The task is to identify which of 8 crystals that contain tellurium has an effective hole mass within 0.030 mₑ of 0.392 mₑ, calculating the effective hole mass with PBE in VASP for one candidate at a time.

Earlier calculations give the minimum direct gap of each candidate, listed below.

| candidate | minimum direct gap (eV) |
|---|---|
| Zn3CdTe4 (R3m) | 0.743 |
| SnPTe3 (P2_1/c) | 0.598 |
| TlBiTeSe (C2/m) | 0.392 |
| Zn3CdTe2SeS (Cm) | 0.658 |
| In4Te2SeS (Pm) | 1.100 |
| Tl6TeO6 (R-3) | 1.601 |
| Mg6TeSe5 (P3m1) | 1.566 |
| BeCd2HgTe4 (Pm) | 0.563 |

For crystals that contain tellurium, earlier results indicate that the effective hole mass is mostly larger where the minimum direct gap is larger. The choice of candidates follows this trend. For Tl6TeO6, the first candidate, the effective hole mass comes out at 0.989 mₑ. To bring the value down, In4Te2SeS is chosen for its smaller minimum direct gap of 1.100 eV. It yields 0.857 mₑ. Above target, so the search moves to BeCd2HgTe4, with a smaller minimum direct gap (0.563 eV), and obtains 0.143 mₑ. Joining the last two results by a straight line gives a minimum direct gap of roughly 0.750 eV. Among those left, Zn3CdTe4 is nearest at 0.743 eV. It yields 0.188 mₑ. No untried candidate has a minimum direct gap between 0.743 eV and 1.100 eV, the range that the results and the search rule point to. The search therefore ends without a result after four runs. The closest computed value was Zn3CdTe4's, 0.188 mₑ.